The target is a formation energy of -0.60 eV/atom, within 0.06 eV/atom, among 11 crystals that contain niobium. Each candidate is calculated separately with TM in VASP 6.6.1.

The table lists the volume per atom of each candidate from earlier calculations.

\begin{tabular}{lr}
\hline
candidate & volume per atom (Å³) \\
\hline
NbPtRh2 (P4/mmm) & 14.7 \\
KLiNb2O6 (R3) & 12.4 \\
TaNbN2 (Pmm2) & 10.8 \\
Nb2W (I4/mmm) & 17.1 \\
ZrNb3CN3 (Amm2) & 11.2 \\
NbCu2Pt (P4/mmm) & 14.1 \\
NbAgN2 (R-3m) & 13.3 \\
Ti7NbC4 (R3m) & 13.3 \\
ZrTiNbN3 (Imm2) & 10.8 \\
NbTe4 (P4/mcc) & 28.6 \\
NbMoN2 (P-6m2) & 10.4 \\
\hline
\end{tabular}

Among crystals that contain niobium, a larger volume per atom mostly goes with a higher formation energy, according to earlier results. The search uses this.

Calculated first, ZrTiNbN3 gives -1.59 eV/atom. The value is too low, so Nb2W is tried next for its larger volume per atom of 17.1 Å³. It gives -0.03 eV/atom. Linear estimate from the last two results: a volume per atom of about 14.8 Å³. Next is NbPtRh2, nearest at 14.7 Å³, giving -0.61 eV/atom. This crystal is the one looked for, found after three runs.